Maximum atomic spin moment of Zr2HfVN4 (P4mm) as a function of biaxial strain in the (001) plane

This search uses PBE in VASP to find out at which biaxial strain in the (001) plane the maximum atomic spin moment of Zr2HfVN4 (P4mm) comes to 1.415 μB, within 0.010 μB. For this, the options are -1, 0, +1 and +2 %, with nothing outside that list.

The first run, at 0 %, gives 1.540 μB. That is above the target, and a single run does not show which way to move, so a second run is made at +1 %. It gives 1.637 μB. The last two runs, joined by a straight line, suggest about −1.3 %. At −1 %, the nearest setting on offer, the result is 1.410 μB. That falls within tolerance, which finishes the search in three runs.